# Finding the thickness of a film with (11-20) faces that gives TiWN2 (P-6m2) a target work function

Search for TiWN2 (P-6m2): at what thickness of a film with (11-20) faces is the work function equal to 4.253 eV, within 0.003 eV? Each run is a PBE calculation in CP2K 2026.2. Relaxation of the structures was done earlier, with PBEsol. Runs are available only at 4.3, 5.7, 7.1 and 8.5 Å.

The search starts at 4.3 Å. The result is 4.024 eV. Since the first value was too low and came from an end setting, the search can only move one way. It moves to 7.1 Å, which gives 4.253 eV. This is within the tolerance. The search ends.